Using WC+SOC in FLEUR, I searched for the biaxial strain in the (111) plane that brings the minimum direct gap of AgCl (rock salt) to 2.96 eV, within 0.01 eV. The structures used here had already been relaxed with PBEsol. Runs can be done at 0, +0.8, +1.6 and +2.4 % and at no other setting.

At 0 %, the first run gave 3.01 eV. My first run used a setting at one end of the available range, and its value was already too high. That left only the settings on one side, so I ran +1.6 % next, which gave 2.92 eV. Drawing a straight line through the last two results, I expected the target near +0.89 %. The closest setting I could use was +0.8 %, which gave 2.96 eV. Since this lies within the tolerance, no further runs were needed. The search took three runs in total.